Locating a prescribed minimum direct gap among crystals of space group Cm

Task: among 9 crystals of space group Cm, find one with a minimum direct gap of 2.30 eV (tolerance 0.05 eV). Method: PBE, in GPAW, one candidate per run. Earlier calculations give the following values of formation energy for the candidates.

| candidate | formation energy (eV/atom) |
|---|---|
| Cs2Rb2Se3S3 | -0.82 |
| Al2InN3 | -0.79 |
| ScInO3 | -2.46 |
| Si4Ge5Sn | 0.05 |
| Lu4S5O | -2.18 |
| Mg2Cd3TeSe4 | -0.82 |
| Sc2Sn2Se5 | -1.07 |
| K2Na3Ag3Se4 | -0.75 |
| Na2Bi2TeS3 | -0.68 |

Among crystals of space group Cm, a higher formation energy has mostly gone with a smaller minimum direct gap in earlier results. The choice of candidate follows this trend.

Starting with Sc2Sn2Se5, the minimum direct gap comes out as 1.11 eV. Since the last result is too low, the next candidate has a lower formation energy: ScInO3, at -2.46 eV/atom, giving 2.37 eV. A straight line through the last two results puts the target at a formation energy of about -2.38 eV/atom. Nearest among those left: Lu4S5O (-2.18 eV/atom), which gives 2.31 eV. The result matches the target 2.30 eV, so this is the crystal looked for. The search stops after three runs.